Crystals of four elements and the search for a wanted volume per atom

This section searches 12 crystals of four elements for a volume per atom of 23.4 Å³, with a tolerance of 0.9 Å³. We compute the volume per atom of one candidate after another with rev-vdW-DF2 in CP2K 2026.2.

We know the mean atomic mass of all candidates in advance, as the table below shows.

<table>
<tr><th>candidate</th><th>mean atomic mass (u)</th></tr>
<tr><td>ReWTeS3 (P3m1)</td><td>99.0</td></tr>
<tr><td>Y2Pt2SbAs (R3m)</td><td>127.4</td></tr>
<tr><td>TiNbCN (P4/mmm)</td><td>41.7</td></tr>
<tr><td>B6AsP2N3 (P31m)</td><td>20.3</td></tr>
<tr><td>Sr2TaGaO6 (Fm-3m)</td><td>52.2</td></tr>
<tr><td>Zr4Hf3SnS16 (C2/m)</td><td>63.8</td></tr>
<tr><td>InGe2BiTe5 (R3m)</td><td>123.0</td></tr>
<tr><td>KLaRu2O6 (Amm2)</td><td>47.6</td></tr>
<tr><td>SnPb2Sb2Te6 (R3m)</td><td>140.2</td></tr>
<tr><td>ZrTi2SnS8 (P2)</td><td>46.8</td></tr>
<tr><td>NbInSe2S2 (Pm)</td><td>71.6</td></tr>
<tr><td>HfRh3Ir3As4 (Amm2)</td><td>124.0</td></tr>
</table>

Earlier calculations on crystals of four elements reveal a trend: the crystals with a higher mean atomic mass mostly show a larger volume per atom as well. The search follows this trend.

1. We begin with B6AsP2N3, which gives 9.2 Å³.
2. We are below the target and move to NbInSe2S2, whose mean atomic mass of 71.6 u is higher. This gives 24.2 Å³.

NbInSe2S2 meets the target with 24.2 Å³, after two runs.